### Finding the share of V replaced by Nb that gives TaVN2 (P-6) a chosen lattice parameter c

This record follows a search for the share of V replaced by Nb that brings the lattice parameter c of TaVN2 (P-6) to 5.817 Å, within 0.006 Å. All runs used MACE-MPA-0 in MACE. Calculations are available only at the following settings: 0, 33.3, 66.7 and 100 %.

At 66.7 %, the first run gives 5.864 Å. The result is above the target. A single run does not tell us the direction, so a second one follows at 100 %, giving 5.893 Å. From a linear estimate based on the last two runs, the target should lie at about 13 %. Running at 0 %, the closest available setting, gives 5.766 Å. Drawing a straight line through the last two results, we expect the target at about 40 %. The run at 33.3 %, the nearest setting we can use, gives 5.815 Å. That is close enough to the target of 5.817 Å, and the search ends after four runs.

Here are all the runs from this section, in the order they were made.

| share replaced (%) | c (Å) |
|---|---|
| 66.7 | 5.864 |
| 100 | 5.893 |
| 0 | 5.766 |
| 33.3 | 5.815 |